This report tracks a search for the biaxial strain in the (001) plane that brings the density of SiO2 (rutile) to 4.178 g/cm³ within 0.007 g/cm³, using PBEsol in VASP. Runs are possible only at -0.8, 0, +0.8 and +1.6 %.

We start at 0 % and obtain 4.228 g/cm³. It is known that stretching a crystal usually lowers its density. With the value too high, the next setting is +1.6 %, and it gives 4.128 g/cm³.

The last two runs, joined by a straight line, point to about +0.80 %. The nearest setting available is +0.8 %, which gives 4.177 g/cm³. This is close enough to the target, and the search ends after three runs.